## A target mean nearest-neighbour distance among crystals that contain oxygen

One at a time, 11 crystals that contain oxygen are calculated with PET-OMat-S+D3(BJ) in UPET 0.3.1 until one gives a mean nearest-neighbour distance of 2.4010 Å within 0.0200 Å. Known values of mean atomic mass for all candidates are given in the following table.

```
candidate	mean atomic mass (u)
La2Ti2O7 (Cmc2_1)	44
Hf3TiO8 (Immm)	59
Zr2HfTiO8 (Cm)	45
Li7NbO6 (R3)	17
SrSnO3 (Pnma)	51
SnO2 (Pccn)	50
SiO2 (P6_3/mmc)	20
In2O3 (R-3c)	56
LaYV2O8 (I-4m2)	38
LuBi2BrO4 (P4/mmm)	92
CuSnH12N2O6 (P-1)	14
```

For crystals that contain oxygen, earlier results show that a higher mean atomic mass mostly goes with a larger mean nearest-neighbour distance. This trend guides the choice of the next candidate.

Starting with SiO2 yields 1.6111 Å. Since the value is too low, Hf3TiO8 is tried next, having a higher mean atomic mass of 59 u. It yields 2.0195 Å. A higher mean atomic mass is needed, and LuBi2BrO4 (92 u) is calculated next, returning 2.3979 Å. This crystal is the one sought, and the search ends after three runs.